**CdS (wurtzite): search over biaxial strain in the (11-20) plane for a target mean nearest-neighbour distance**

Target for CdS (wurtzite): a mean nearest-neighbour distance of 2.5297 Å, within 0.0005 Å. I change the biaxial strain in the (11-20) plane and calculate each setting with Stillinger-Weber in LAMMPS 22 Jul 2025. I can only run the calculations at 0, +0.5, +1 and +1.5 %.

I started at 0 % and got 2.5266 Å. So far the result is too low. I know that stretching a crystal usually moves its atoms apart, so the next setting to try was +0.5 %. It gave 2.5298 Å. Good enough: the result is within tolerance, and I made two runs in total.